We want to know the biaxial strain in the (110) plane at which MgAg2SnSe4 (I-42m) has a mean nearest-neighbour distance of 2.5922 Å, to within 0.0008 Å. The runs below were done with r2SCAN in VASP. Calculations are available only at the following settings: -1.5, -0.75, 0, +0.75 and +1.5 %.

Starting at 0 %, we obtain 2.5865 Å. Given that the value is too low and that stretching a crystal usually moves its atoms apart, the appropriate next setting is +0.75 %. It yields 2.5903 Å. The step helped but did not reach the target, so we continue in the same direction to +1.5 %. The result is 2.5945 Å. The target of 2.5922 Å lies between the results for +0.75 % and +1.5 %, two neighbouring settings, and neither comes close enough. The best available is +0.75 % at 2.5903 Å. Interpolating linearly between them puts the target at roughly +1.09 %.